**A target ionisation energy among films with (110) faces**

This search covers 11 films with (110) faces. The goal is an ionisation energy of 7.966 eV, within 0.200 eV. Each candidate is calculated in turn with HSE06@PBE in GPAW 26.7.0. The structures used here come from an earlier relaxation with PBEsol. The following values of the band gap were calculated earlier. There is one per candidate.

```
candidate     crystal structure                     film  band gap (eV)
GePbSeS(110)             Pmn2_1                    7.6 Å            1.1
RbCl(110)             CsCl type                    8.2 Å            5.4
BeTe(110)                     –  12 Å, Te at the surface            2.3
GeSnO4(110)              I4_1md                    4.6 Å            3.7
Si(110)                 diamond          3.8 Å, H-capped            2.9
PbTe(110)             rock salt                   13.7 Å            1.2
ZnO(110)            zinc blende                    6.5 Å            3.0
LuNbO4(110)            I4_1/amd                    5.0 Å            5.5
CaSO4(110)                F-43m                    9.0 Å            5.8
SiGe(110)           zinc blende          5.9 Å, H-capped            2.2
HfGeTe4(110)             Cmc2_1                    7.7 Å            1.2
```

Among films with (110) faces, a larger band gap usually goes with a higher ionisation energy. The search uses this to pick the next candidate.

Candidate one is SiGe(110). Its calculated ionisation energy is 5.046 eV.

The result is below the target. The next candidate should have a larger band gap. That is RbCl(110), at 5.4 eV, which gives 6.451 eV.

The last result is too low. A larger band gap should help, so CaSO4(110) (5.8 eV) is calculated. It gives 8.009 eV.

The result is within the tolerance of the target. This crystal is the answer, found after three runs.